My question here is simple: what strain along [0001] under uniaxial stress brings the minimum direct gap of Cd6TeSe5 (R3) to 0.50 eV, give or take 0.01 eV? To find out, I ran PBEsol calculations in SIESTA. Only the following settings could be computed: 0, +1, +2 and +3 %.

At +1 %, the result is 0.59 eV. That is too high, and one run does not tell me which way to go, so I tried 0 % next. It gives 0.64 eV. By a straight line through the last two points, the target should lie around +2.8 %. At +3 %, the nearest setting, the result is 0.50 eV. That is close enough to the target of 0.50 eV, so the search ends after three runs.